The search described below seeks the biaxial strain in the (0001) plane at which BN (P6_3/mmc) has a mean nearest-neighbour distance of 1.436 Å, within 0.003 Å, with every run done with LDA in ABINIT. Runs are available at -2.4, -1.2, 0, +1.2 and +2.4 % and at no other settings, which means the setting in question can only be one of these.

The first run, at -2.4 %, gives 1.402 Å. It is known that stretching a crystal usually moves its atoms apart. With the current value too low, this pointed the search toward 0 %, and the run there gave 1.437 Å. The result is within the tolerance of the target, which concludes the search.